The aim was to identify the biaxial strain in the (10-10) plane at which AlInAsP (R3m) has a density of 4.319 g/cm³, within 0.010 g/cm³. To this end, GFN1-xTB calculations were carried out with tblite. The search is limited to the values -2, -1, 0, +1 and +2 %, at which calculations can be performed.

A first run at -1 % gave 4.426 g/cm³. The value obtained so far was too high. Since stretching a crystal usually lowers its density, the search moved to +1 %, which gave 4.316 g/cm³. This is within the tolerance, and the search was therefore ended. Interpolation between the runs places a value of exactly 4.319 g/cm³ at about +0.95 %.